Finding the pressure that gives TaMoTe2S2 (P3m1) a chosen mean nearest-neighbour distance

For TaMoTe2S2 (P3m1), we look for the pressure that gives a mean nearest-neighbour distance of 2.5494 Å, to within 0.0007 Å. Each run is a rev-vdW-DF2 calculation in VASP. The choice is restricted to 0, 1, 2 and 3 GPa, since these are the only settings at which a run can be made.

The search opens with a run at 0 GPa, which gives 2.5586 Å.

So far the value is too high. Physics gives a clear hint here: pressure usually brings the atoms closer together. Following that hint, we move to 2 GPa and obtain 2.5490 Å. This result lies within the tolerance, which completes the search.